Control of the minimum direct gap of SiO2 (Cc) by the pressure

Calculations with HSE06@PBE in GPAW 26.7.0 are used to find the pressure that brings the minimum direct gap of SiO2 (Cc) to 7.42 eV, within 0.02 eV. Relaxation of the crystal structures was done first, with PBEsol. Calculations are available only at the following settings: 0, 2, 4 and 6 GPa.

The run at 2 GPa comes first and gives 7.65 eV.

A second run is needed to find the direction, since the value is too high. At 0 GPa it gives 7.42 eV.

The target of 7.42 eV is thus met within the tolerance, and the search stops here.